In this example we wanted to know at which biaxial strain in its plane the mean nearest-neighbour distance of WSe2 (single layer) reached 2.5340 Å, within 0.0030 Å. We answered this with Stillinger-Weber calculations in LAMMPS. We could only run calculations at 0, +1, +2 and +4 %, so we limited the search to these settings.

Our first run was at 0 %. It gave 2.5116 Å. At this point the value was too low. We knew that stretching a crystal usually moves its atoms apart, so we chose +1 % as the next setting, on the side that this pointed to. It gave 2.5261 Å. Using a linear estimate from the last two runs, we expected the target at about +1.5 %. The run at +2 %, the nearest available setting, gave 2.5403 Å. No available setting gave a value within the tolerance. The target of 2.5340 Å was between the results for +1 % and +2 %, and since these two were neighbours, there was nothing left to test between them. We recorded +2 % as the closest, with 2.5403 Å, and noted that a straight line between the two results crossed the target at about +1.6 %.